### PbTe (rock salt): setting the volume per atom by share of Pb replaced by Sn

Calculations with PBEsol, run in VASP 6.6.1, are used to find the share of Pb replaced by Sn at which PbTe (rock salt) has a volume per atom of 32.16 Å³ to within 0.10 Å³. Calculations are restricted to 0, 25, 50, 75 and 100 %, with no values in between.

Starting at 0 % gives 33.42 Å³. Too high at the first, end-of-range setting. That leaves settings on one side only. The next, 25 %, gives 32.84 Å³.

By a linear estimate the target lies at about 54 %. The nearest setting is 50 %, and it returns 32.22 Å³. That meets the target of 32.16 Å³ within the tolerance, and the search stops after three runs.

Each run mentioned above appears in the following table, earliest first.

```
share replaced (%)  volume per atom (Å³)
0                                  33.42
25                                 32.84
50                                 32.22
```